## Crystals of space group Pnnm that contain carbon: selection by mean nearest-neighbour distance

Which of 10 crystals of space group Pnnm that contain carbon has a mean nearest-neighbour distance of 2.1564 Å, within 0.0200 Å? To answer this, the mean nearest-neighbour distance is calculated for one candidate at a time with PBEsol in the unnamed code.

For all candidates, the mean atomic mass is known already, as listed here.

```
candidate  mean atomic mass (u)
Zr2CN                        52
Ti2CN                        30
CN                           13
Hf2CN                        96
Ta2C                        125
W2C                         127
Mo2C                         68
Nb2C                         66
Mg2C3                        17
Co2C                         43
```

Earlier results for crystals of space group Pnnm that contain carbon show that those with a higher mean atomic mass mostly have a larger mean nearest-neighbour distance, and this guides the choice.

The first candidate is Hf2CN, with a calculated mean nearest-neighbour distance of 2.2678 Å. Since the result exceeds the target, the next candidate is Nb2C, with a lower mean atomic mass of 66 u. Its result is 2.1597 Å. Since its value falls within the tolerance, this crystal is the one sought.